Using PBEsol in GPAW, we calculate the formation energy of 11 crystals of four elements one by one until one reaches −2.11 eV/atom within 0.10 eV/atom.

Known volume per atom of the candidates, from earlier calculations:

```
candidate   structure  volume per atom (Å³)
Cd2HgTe2S        Imm2                  30.8
La2TiBiO6          R3                  15.7
KLaTi2O6         Pmm2                  11.8
LiAgP2Te6          C2                  27.8
CaCeFe2O6         R32                  10.6
Cs2NaAgF6       Fm-3m                  17.2
YScAg2S4         Cmm2                  19.7
NbMo2Si5Ge         Cm                  13.9
Ti2PtMoSi4         Pm                  14.4
Cu4SiGeSb4       Amm2                  19.7
Zr2NbVSi4        Pmm2                  15.9
```

Earlier results for crystals of four elements show that those with a larger volume per atom mostly have a higher formation energy. This guides the choice.

Cu4SiGeSb4 comes first and gives 0.28 eV/atom. The result is above the target, so the next candidate has a smaller volume per atom. CaCeFe2O6, at 10.6 Å³, gives −2.27 eV/atom. A straight line through the last two results puts the target at a volume per atom of about 11.2 Å³. Of the remaining candidates, KLaTi2O6 comes nearest (11.8 Å³) and gives −3.14 eV/atom. The result for KLaTi2O6 moved away from the target, against the rule of thumb, so volume per atom is not all that counts. The search continues. Since the value is too low, we pick Cs2NaAgF6, whose volume per atom is larger at 17.2 Å³. The result is −2.11 eV/atom. This crystal is therefore the one looked for. Search complete after four runs.